### Searching among crystals that contain hafnium for a crystal with a chosen density

Among 10 crystals that contain hafnium, one with a density of 7.478 g/cm³ within 0.200 g/cm³ is sought. The calculations use PBE in GPAW, one candidate at a time.

Known values of mean atomic mass for the candidates are collected below.

```
candidate   structure  mean atomic mass (u)
HfGeSnC          Pmm2                    95
Hf2SN            Pmm2                   101
HfTeO4           Cmmm                    62
ZrHfSi2O8        Cmmm                    38
MgHfAl2O6         R32                    35
HfTaV4           R-3m                    94
BaSrHfTiO6       Pmmm                    55
HfTa2SiC2        P3m1                    99
HfIn2GeO7          Cm                    54
HfPd5           F-43m                   118
```

Guiding the choice is a rule from earlier results for crystals that contain hafnium: a higher mean atomic mass mostly comes with a higher density.

Starting with Hf2SN, the calculation gives 11.304 g/cm³. Since the result is above the target, HfIn2GeO7 is chosen next for its lower mean atomic mass of 54 u. Its result is 6.134 g/cm³. Next, HfTeO4 is chosen, since its mean atomic mass of 62 u lies nearest to the 66 u given by a straight line through the last two results. It gives 7.470 g/cm³. That matches 7.478 g/cm³ closely enough, so the search stops after three runs.